Calculations with PET-OMAD-S in UPET were run to find the biaxial strain in the (001) plane that brings the volume per atom of CdO (rock salt) to 13.068 Å³, within 0.020 Å³. Only the following settings are available for the runs: -1.6, -0.8, 0, +0.8 and +1.6 %.

With the first setting, 0 %, the value is 12.957 Å³. So far the value is too low. Since stretching a crystal usually gives it more volume, the next setting lies on the side that corrects this, and +0.8 % gives 13.062 Å³. The target of 13.068 Å³ is met within the tolerance, and no further runs are needed.